## Adjusting strain along [001] under uniaxial stress to reach a given band gap in PaNa3F8 (I4/mmm)

For PaNa3F8 (I4/mmm), the strain along [001] under uniaxial stress giving a band gap of 6.100 eV, within 0.004 eV, is located through r2SCANh calculations in the unnamed plane-wave code. Before the calculations, each structure was relaxed with r2SCAN. Permitted settings for the runs are -1.2, 0, +1.2 and +2.4 %. Intermediate values are not available.

Run 1 is at 0 %: 6.081 eV. Below target, direction unknown. Next run at +2.4 %: 6.020 eV. A straight line through the last two runs reaches the target near -0.7 %. The nearest available setting, -1.2 %, gives 6.102 eV. This is close enough to 6.100 eV. The search is complete.